# Screening crystals that contain lithium for a chosen elastic constant C11

The aim was to find, among 13 crystals that contain lithium, one whose elastic constant C11 is 34.46 GPa to within 3.00 GPa. I used PBE in Quantum ESPRESSO and calculated one candidate at a time.

The following table shows, for every candidate, the mean nearest-neighbour distance known from earlier calculations.

| candidate | mean nearest-neighbour distance (Å) |
|---|---|
| SrLi4Te2Br2 (P4/mmm) | 2.8030 |
| Li2TaSbO6 (R3) | 1.9832 |
| LiPb (CsCl type) | 3.0969 |
| Li2S (antifluorite) | 2.4705 |
| LiBF4 (P-43m) | 1.5150 |
| LiF (rock salt) | 2.0297 |
| CaLiInF6 (P-31c) | 2.1066 |
| LiGa2 (fluorite) | 2.5955 |
| LiHgO (P4/mmm) | 2.1841 |
| LiF (wurtzite) | 1.8844 |
| LiZnP (half-Heusler) | 2.4880 |
| Li7Au2N3 (R-3m) | 2.0496 |
| Li3Sb (Fm-3m) | 2.8329 |

I relied on a trend seen in earlier results for crystals that contain lithium: where the mean nearest-neighbour distance is larger, the elastic constant C11 mostly falls.

A first run for Li7Au2N3 gives 104.44 GPa. Too high, so I looked for a larger mean nearest-neighbour distance and took LiGa2 (2.5955 Å). The result is 41.99 GPa. A straight line through the last two results puts the target at a mean nearest-neighbour distance of about 2.6613 Å. Of the remaining candidates, SrLi4Te2Br2 comes closest (2.8030 Å), and it gives 34.62 GPa. This crystal meets the target of 34.46 GPa, and I ended the search here.